Aim: find the pressure at which In2TeS (Ima2) has a lattice parameter c of 7.92 Å, within 0.02 Å. Method: r2SCAN, run in GPAW 26.7.0. Calculations are limited to 0, 1, 2, 3 and 4 GPa.

A first run is made at 0 GPa. It gives 8.29 Å. The value so far is too high. Since pressure usually shortens the lattice parameters, the next setting is 2 GPa, on the side this points to. It gives 8.09 Å. Drawing a straight line through the last two results puts the target near 3.7 GPa. At 4 GPa, the nearest available, the value is 7.93 Å. That meets the target of 7.92 Å within the tolerance, so no further runs are needed.